The minimum direct gap of AlGa6As5P2 (Cm) as a function of the strain along [100] under uniaxial stress

The question is at which strain along [100] under uniaxial stress the minimum direct gap of AlGa6As5P2 (Cm) reaches 0.715 eV, within 0.001 eV. Calculations with PBEsol in GPAW 26.7.0 with local orbitals provide the answer. Before the calculations, the structures were relaxed with PBE. Only the settings -1, -0.5, 0, +0.5 and +1 % can be examined, as the runs are restricted to these values.

At 0 %, the initial run yields 0.685 eV. To learn how the value responds, a second run at +0.5 % follows the first, too low, result. It gives 0.655 eV. Drawing a straight line through the last two points suggests a setting of about -0.50 %. The calculation at -0.5 %, the nearest possible value, gives 0.713 eV. Since the change was in the right direction but too small, a run at -1 % follows, which gives 0.715 eV. This is close enough to the target of 0.715 eV, and the search ended after four runs.